Adjusting the pressure until TiCl2 (CdI2 type) has the wanted mean nearest-neighbour distance

The task is to find the pressure at which TiCl2 (CdI2 type) has a mean nearest-neighbour distance of 2.451 Å, within 0.001 Å. I use PBE+D3(BJ) calculations in VASP for it. The available runs cover 0, 0.5, 1 and 1.5 GPa, with nothing in between.

Starting at 0 GPa, I get a value of 2.462 Å. The value so far is too high. Since pressure usually brings the atoms closer together, I move to 0.5 GPa, which gives 2.458 Å. A straight line through the last two runs reaches the target at about 1.38 GPa. The nearest setting available is 1.5 GPa, and it gives 2.451 Å. This meets the target 2.451 Å within the tolerance, so no further runs are needed.

The table below lists all the runs I describe above, in the order I ran them.

<table>
<tr><th>pressure (GPa)</th><th>mean nearest-neighbour distance (Å)</th></tr>
<tr><td>0</td><td>2.462</td></tr>
<tr><td>0.5</td><td>2.458</td></tr>
<tr><td>1.5</td><td>2.451</td></tr>
</table>